**Adjusting biaxial strain in the (11-20) plane to reach a target in-plane stress for PtSb (NiAs type)**

PBE calculations in VASP 6.6.1 are used to find the biaxial strain in the (11-20) plane at which PtSb (NiAs type) has an in-plane stress of −3.9 GPa, to within 0.3 GPa. The available settings are -2, -1, +1 and +2 %, and no runs can be made at other values.

Initial setting +1 % gives 1.5 GPa.

The last result is too high, and more stretching needs more tensile stress. The next run therefore uses −2 % and gives −3.8 GPa. That lies close enough to the target of −3.9 GPa, and the search stops here after two runs.